# Matching a wanted elastic constant C33 within crystals that contain tin

We search 12 crystals that contain tin for an elastic constant C33 of 92 GPa, within 6 GPa, calculating one candidate at a time with PET-MAD-S 1.6 in UPET. Previous calculations supply the following values of formation energy:

```
candidate     structure  formation energy (eV/atom)
In6Au2Sn          P-3m1                     −0.1705
ZnGeSn2P4           I-4                      0.0168
InAuSn2           P-3m1                     −0.0479
Au5Sn               R32                      0.0047
Li2MgGe2Sn          R3m                     −0.2731
Si12GeSn            R3m                      0.0513
Si4Ge3SnC8          R3m                      0.1167
BeSnP2            I-42d                     −0.2940
NbSiGe2Sn2C2       P3m1                      0.4987
LiCu3Sn2          P-3m1                      0.0654
BeAg2SnSe4        I-42m                     −0.4328
Cd2SnTe3         I4/mmm                     −0.3714
```

Within crystals that contain tin, earlier results link a higher formation energy to a higher elastic constant C33 in most cases. This points the search to the next candidate.

First comes Cd2SnTe3, whose elastic constant C33 is 84 GPa. Too low. The next candidate should have a higher formation energy, so we take Li2MgGe2Sn (−0.2731 eV/atom). Its result is 91 GPa. This crystal is therefore the one sought, and the search ends after two runs.